## Searching crystals that contain gallium for a chosen band gap

The question here is which of 10 crystals that contain gallium has a band gap of 1.188 eV, within 0.060 eV. The band gap is calculated one candidate at a time with PBE in GPAW 26.7.0. The crystal structures used here had been relaxed beforehand with a different method, PBEsol.

Before the search starts, the mean atomic mass of each candidate is known. The values are given below.

\begin{tabular}{lr}
\hline
candidate & mean atomic mass (u) \\
\hline
AlGa5As2P4 (Cm) & 54.11 \\
AlGaAu (half-Heusler) & 97.89 \\
AlGa7Sb2As6 (R3) & 75.51 \\
AlGa2BN4 (Cm) & 29.16 \\
AlGa2As3 (Cc) & 65.20 \\
GaInSb2 (P-4m2) & 107.02 \\
AlGa2As2P (Pm) & 57.87 \\
GaAu6Si2 (P-62m) & 145.30 \\
Ga3InN4 (P-43m) & 47.50 \\
Ti3Be2Ga (P-3m1) & 38.56 \\
\hline
\end{tabular}

For crystals that contain gallium, previous calculations suggest that a higher mean atomic mass usually goes together with a smaller value of the band gap. The search made use of this trend.

1. The first candidate is GaInSb2, and its band gap comes out as 0.000 eV.
2. The value is too low. The next choice is therefore AlGa2As3, which has a lower mean atomic mass of 65.20 u, and its result is 1.015 eV.
3. The last two results give a straight line. The target lies at a mean atomic mass of about 58.07 u. Of the candidates left, AlGa2As2P is closest (57.87 u). It gives 1.172 eV.

With this value inside the tolerance, this crystal is the one that was looked for.